Using PET-MAD-S 1.6 in UPET, we calculate the longitudinal speed of sound of 15 crystals of three elements one by one until one comes within 0.20 km/s of 6.72 km/s. The table below lists the volume per atom for each candidate, as found in earlier calculations.

| candidate | volume per atom (Å³) |
|---|---|
| Si3Ge4Pb (Cm) | 23.7 |
| NaAgBr2 (P4/mmm) | 25.1 |
| AlGa2Sb3 (P3m1) | 29.1 |
| In6AsP5 (P3m1) | 26.1 |
| Li4AgCl5 (I4/mmm) | 18.3 |
| ScBP2 (C2/m) | 14.8 |
| HfWC (P3m1) | 13.8 |
| BeInAs (P6_3/mmc) | 21.2 |
| Ge2PbSe3 (P-3m1) | 24.8 |
| KHBr2 (I4/mcm) | 27.7 |
| KSnP (P6_3mc) | 29.5 |
| SrPdP (P6_3/mmc) | 21.9 |
| HfMo2N3 (C2/m) | 10.7 |
| TiInN2 (P4/nmm) | 11.2 |
| K2PtF4 (P4/mmm) | 18.2 |

Earlier results for crystals of three elements show that those with a larger volume per atom mostly have a lower longitudinal speed of sound. We use that to pick the next candidate.

Starting with Li4AgCl5, we get 4.60 km/s. That is too low, so we pick a crystal with a smaller volume per atom next: HfMo2N3, whose volume per atom is 10.7 Å³. It gives 6.83 km/s. So this crystal matches within the tolerance, and the search stops here.